### Selecting one of the crystals of space group Pm that contain nitrogen by effective hole mass

Which of 17 crystals of space group Pm that contain nitrogen has an effective hole mass of 1.20 mₑ, within 0.03 mₑ? I calculated the effective hole mass with PBEsol in VASP, one candidate at a time. Values of the band gap from earlier calculations are available for all candidates. They are listed here.

```
candidate     band gap (eV)
Al2BAsN4               1.22
Al2InBN4               2.26
Al6GaInN8              2.45
Ag2SeC2SN2             1.91
ScAlN2                 0.65
Al6GaBN8               3.74
Ga7BN8                 2.20
Au2SeC2SN2             1.72
Li2SeC2SN2             4.03
Sc4Al3GaN8             0.58
Al3InN4                2.07
Mg3Zn3W2N8             2.96
ZrSi5N8                2.61
ScZnAlSnN4             0.79
Y2Sc3Al2InN8           0.65
ScAl4Ga3N8             3.02
Y2Sc4GaInN8            0.57
```

I relied on a trend seen in earlier results for crystals of space group Pm that contain nitrogen: where the band gap is larger, the effective hole mass is mostly larger as well.

The first candidate is Al2BAsN4, and its effective hole mass comes out as 1.14 mₑ. Since the result is too low, the next candidate has a larger band gap. I chose Au2SeC2SN2 (1.72 eV), which gives 0.93 mₑ. Against the rule of thumb, Au2SeC2SN2 took the result further from the target. The band gap alone does not decide the outcome, and the search goes on. Since the result is too low, the next candidate has a larger band gap. I chose ZrSi5N8 (2.61 eV), which gives 1.21 mₑ. I stopped at ZrSi5N8, which gives 1.21 mₑ and so meets the target.